**Determination of the thickness of a film with (110) faces at which CdTe (zinc blende) attains a prescribed electron affinity**

The following question is considered: at which thickness of a film with (110) faces is an electron affinity of 3.60 eV obtained for CdTe (zinc blende), within 0.01 eV? It is answered by calculations with r2SCAN in the unnamed code. The crystal structures had been relaxed beforehand with PBEsol. The settings open to calculation are restricted to 6.9, 9.2, 11.5 and 13.8 Å.

The starting point is 11.5 Å, for which 3.69 eV is found. This value is too high. Since a single run does not show in which direction to proceed, a second run is made at 13.8 Å. It gives 3.78 eV. The last step went in the wrong direction, so the next run is made at 6.9 Å, on the other side. It gives 3.50 eV. The target lies between the results at 6.9 Å and 11.5 Å, so the next run is made at 9.2 Å, between the two. It gives 3.60 eV. This value lies within the tolerance of the target, so the search is concluded after four runs.